### Search among films that contain tantalum for a wanted electron affinity

One candidate at a time, the electron affinity is calculated with revTPSS in VASP 6.6.1 until one of 8 films that contain tantalum gives 3.6 eV within 0.1 eV. Structures: relaxed with PBEsol before these calculations. Candidates and their band gap from prior calculations:

| candidate | crystal structure | film | band gap (eV) |
|---|---|---|---|
| YTaO4(010) | P2_1/c | 9.9 Å | 3.73 |
| TaNbO5(100) | Pmn2_1 | 7.7 Å | 2.54 |
| MgTa2O6(100) | P4_2/mnm | 9.5 Å | 3.45 |
| TaAlO4(100) | C2/m | 11.6 Å | 4.06 |
| Ta2O5(010) | Pmmn | 19.5 Å | 1.01 |
| Ta3In3Te4O8(001) | – | 8 Å, Te at the surface | 0.25 |
| Ta3In3Se4O8(001) | – | 8 Å, Se at the surface | 0.50 |
| TaInO4(001) | – | 8 Å, O at the surface | 2.80 |

Earlier results for films that contain tantalum show that a larger band gap mostly goes with a smaller electron affinity. This guides the choice of the next candidate.

Starting with Ta3In3Se4O8(001), the electron affinity comes out as 5.5 eV. A larger band gap should lower the result. Candidate YTaO4(010) (3.73 eV) gives 3.6 eV. This crystal meets the target within tolerance, found after two runs. End of search.